We seek, among 14 crystals of space group P4/mmm, a crystal whose transverse speed of sound equals 4.348 km/s to within 0.100 km/s, calculating the transverse speed of sound of each candidate in turn with SevenNet 0.13.0 using SevenNet-l3i5. The table below lists the mean nearest-neighbour distance of each candidate, taken from earlier calculations.

| candidate | mean nearest-neighbour distance (Å) |
|---|---|
| Sr2AlBiO6 | 2.124 |
| TaTeF2 | 2.222 |
| Nb3SnPb2O9 | 2.220 |
| ReW3O12 | 1.916 |
| Fe7Pd6Pt | 2.664 |
| FeCu3 | 2.503 |
| ReMoO6 | 1.897 |
| Sr2TaRuO6 | 2.136 |
| Cs2HgPbF6 | 2.542 |
| TiCrN2 | 2.090 |
| NbRhIr2 | 2.769 |
| TaNbN2 | 2.216 |
| V2ZnAl | 2.662 |
| Al2CoRh | 2.522 |

Among crystals of space group P4/mmm, earlier results indicate that a larger mean nearest-neighbour distance mostly goes together with a lower transverse speed of sound, which served as a guide in selecting the next candidate.

The search starts with TaTeF2, for which the calculation gives 2.430 km/s.

Too low a result leads next to ReMoO6, whose mean nearest-neighbour distance of 1.897 Å is smaller, and the calculation gives 4.353 km/s.

The crystal thus satisfies the requirement, and the search concluded after two runs.